Which of 12 crystals of space group I-4m2 has a minimum direct gap of 1.1 eV, within 0.2 eV? We calculated the minimum direct gap for one candidate at a time with r2SCAN in VASP.

The table gives the formation energy of each candidate, taken from earlier calculations.

```
candidate   formation energy (eV/atom)
MgZn4O5                          −1.90
YTaSiGeO8                        −2.93
NbGaO4                           −2.54
Cd5TeSe2S2                       −0.72
SiO2                             −3.01
In2BP3                           −0.04
ThHfSi2O8                        −3.53
Pb4TeSeS2                        −0.59
Zr2SiGeO8                        −3.14
Cd5Te4Se                         −0.59
TaAlSiGeO8                       −2.71
KAlF4                            −3.53
```

Going by earlier results for crystals of space group I-4m2, candidates with a higher formation energy should mostly have a smaller minimum direct gap, so the choice is made on that basis.

We began with TaAlSiGeO8, which gives 4.7 eV. That is too high, so next is a crystal with a higher formation energy: Pb4TeSeS2, at −0.59 eV/atom. It gives 0.4 eV. The last two results, taken on a straight line, point to a formation energy near −0.94 eV/atom. Next is Cd5TeSe2S2, closest at −0.72 eV/atom. It gives 0.9 eV. That identifies the crystal sought, and no further candidates are needed.